Our goal: tune the biaxial strain in its plane until the work function of NbSe2 (single layer) comes to 5.70 eV, to within 0.01 eV. Each run is a PBE calculation done in CP2K 2026.2. Keep in mind that runs are possible only at -0.75, 0, +0.75 and +1.5 %, and at no other setting.

The first run is at 0 %, and it gives 5.64 eV. The result is too low, and we need a second point to know which way to move. At +0.75 % we get 5.67 eV. A straight line through the last two runs reaches the target at about +1.50 %. The nearest setting we can use is +1.5 %, and it gives 5.70 eV. Close enough, so no further runs are needed.